Among 10 crystals that contain sodium, the aim was to find one whose band gap is 3.90 eV, give or take 0.10 eV. Each candidate was calculated in turn with PBE+D4, using VASP 6.6.1. Bear in mind that the structures were relaxed with a different method, PBEsol, before these runs.

We already have the mean atomic mass for all of them, as listed here.

```
candidate,mean atomic mass (u)
NaCu7O4 (C2/m),44.3
CsNa3S2 (C2/m),44.3
NaLi4F5 (I4/mmm),14.6
KNaI2 (R-3m),79.0
Na2S (Pnma),26.0
Na2LiN3O6 (Imm2),15.9
Na6HS2Cl (C2),23.9
NaLi2H3 (P-3m1),6.6
Na2HIO (Pnma),38.0
Na2Br3 (R-3c),57.1
```

For crystals that contain sodium, previous results suggest that where the mean atomic mass is higher, the band gap is mostly smaller. I let that guide the search. I started with Na2HIO, which came out at 3.41 eV. Being below the target, this pointed towards a lower mean atomic mass, so I took Na2S next, with a mean atomic mass of 26.0 u, and got 2.25 eV. The value for Na2S moved away from the target rather than towards it, a sign that the mean atomic mass alone doesn't decide things. With the result too low, I turned to NaLi2H3, which has a lower mean atomic mass (6.6 u), and obtained 3.86 eV. So this is the crystal in question, and the search ended after three runs.